Dependence of the strain normal to the plane of NbMoN2 (P-3m1) on biaxial strain in the (10-10) plane

For NbMoN2 (P-3m1), the aim is a strain normal to the plane of 0.9 % within 0.2 %, reached by varying the biaxial strain in the (10-10) plane. The runs use PET-MAD-S 1.6 in UPET. Calculations are available only at the settings -2.4, -1.2, +1.2 and +2.4 %.

At +1.2 %, the initial run gives -0.9 %.

Physical reasoning fixes the next step. The present value is too low, and a crystal that is stretched in a plane usually gets thinner across it, so the search continues with -1.2 %, giving 1.0 %.

The result therefore matches the target of 0.9 % within the tolerance, and no further runs are needed.